Screening crystals of four elements by minimum direct gap

The target is a minimum direct gap of 2.562 eV, within 0.090 eV, among 13 crystals of four elements. Each candidate's minimum direct gap is calculated in turn with PBEsol in GPAW 26.7.0. Previous calculations provide the formation energy for all candidates, as follows:

| candidate | structure | formation energy (eV/atom) |
|---|---|---|
| Zr2TiGeO8 | C2/m | -2.88 |
| KNa2ScF6 | Fm-3m | -3.08 |
| Cs2GeSnI6 | P4/m | -1.09 |
| Sc2Ni2SnTe | R3m | -0.86 |
| Lu2NbVO8 | C2 | -3.09 |
| Hf2SiPbO8 | P3m1 | -2.32 |
| MgZnCd2Se4 | Cm | -0.74 |
| Zn2CdSeS2 | I-4m2 | -0.70 |
| AlInCu2S4 | I-4 | -0.68 |
| Cs2LiGaCl6 | Fm-3m | -1.71 |
| ZrSiGeN4 | Pm | -0.77 |
| CaTi2PbO6 | R3m | -2.76 |
| Na2Zn2TeC | Pmm2 | 0.09 |

In earlier results for crystals of four elements, the minimum direct gap was mostly smaller where the formation energy was higher. I took this as the guide for the search.

Cs2GeSnI6 comes first. The calculation gives 0.154 eV.

Below the target. Lu2NbVO8 has a lower formation energy, -3.09 eV/atom, and gives 2.586 eV.

The target is met by Lu2NbVO8, with 2.586 eV, after two runs in total.